Here is how I searched 11 point defects in crystals that contain nitrogen for a defect formation energy of -3.6 eV, within 0.5 eV. The runs used PET-OMat-S in UPET 0.3.1, one candidate at a time.

Here is the outward shift of the neighbours of each candidate from earlier calculations.

| candidate | crystal structure | defect | mean outward shift of neighbours (Å) |
|---|---|---|---|
| SiGeSnN4 | Pm | Ge-on-Si antisite (site 1 of 2), cell of 28 atoms | 0.087 |
| Sc3AlN4 | R-3m | N vacancy (next to 3 Al and 3 Sc), cell of 31 atoms | 0.076 |
| HfMoCN | P3m1 | N vacancy, cell of 35 atoms | 0.023 |
| Al2B3N5 | Cm | N vacancy (site 1 of 5), cell of 29 atoms | 0.164 |
| Al3Ga2In3N8 | P3m1 | Al-on-In antisite (site 1 of 3), cell of 48 atoms | -0.216 |
| ZrTiCrN3 | P3m1 | Ti-on-Cr antisite, cell of 24 atoms | 0.029 |
| Y3Sc5N8 | Pmm2 | N vacancy (site 4 of 6), cell of 31 atoms | 0.112 |
| ZnSiN2 | R-3m | N vacancy, cell of 27 atoms | 0.150 |
| YSc5N6 | C2/m | Sc vacancy (site 1 of 3), cell of 23 atoms | 0.168 |
| Si3Ge3N8 | P-6 | Si vacancy, cell of 27 atoms | 0.127 |
| ZnGeN2 | P3m1 | Zn vacancy, cell of 35 atoms | 0.106 |

Earlier results help here. For point defects in crystals that contain nitrogen, those with a larger outward shift of the neighbours mostly show a higher defect formation energy. So the outward shift of the neighbours guides the search.

I started with the N vacancy in HfMoCN, which gave 3.8 eV.

Too high. Next was the Al-on-In antisite in Al3Ga2In3N8, with a smaller outward shift of the neighbours of -0.216 Å. The result was -3.5 eV.

This one fits, so I stopped here.